Biaxial strain in its plane needed for a chosen minimum direct gap in GeS (single layer)

At which biaxial strain in its plane does the minimum direct gap of GeS (single layer) reach 2.656 eV, within 0.020 eV? We answer this with HSE06@PBE calculations in GPAW. All crystal structures had been relaxed with PBE before these calculations. The available settings are -2, -1, 0, +1 and +2 %. No other settings can be run.

At +1 %, the first run gives 2.686 eV. The value is too high, but the direction is not yet known. A second run at 0 % gives 2.604 eV. No setting meets the target. 0 % and +1 % are neighbours, and the target of 2.656 eV lies between their results. Neither is within the tolerance. The closest is +1 %, with 2.686 eV. A straight line between the two reaches 2.656 eV at about +0.6 %.